At which biaxial strain in the (001) plane does Mo2SiGe3 (Pm) reach a volume per atom of 15.793 Å³, within 0.030 Å³? We answer this with PBEsol calculations in VASP 6.6.1. The available settings are 0, +1, +2 and +3 %, and runs are limited to these.

We start at 0 % and obtain 15.101 Å³. It is known that stretching a crystal usually gives it more volume. As the current value is too low, the search moves to +2 % and obtains 15.556 Å³. Next, a linear estimate: about +3.0 %. The nearest available setting is +3 %, and it gives 15.787 Å³. The target of 15.793 Å³ is thus met within the tolerance after three runs.

For reference, all runs appear in the following table in order of execution.

| strain (%) | volume per atom (Å³) |
|---|---|
| 0 | 15.101 |
| 2 | 15.556 |
| 3 | 15.787 |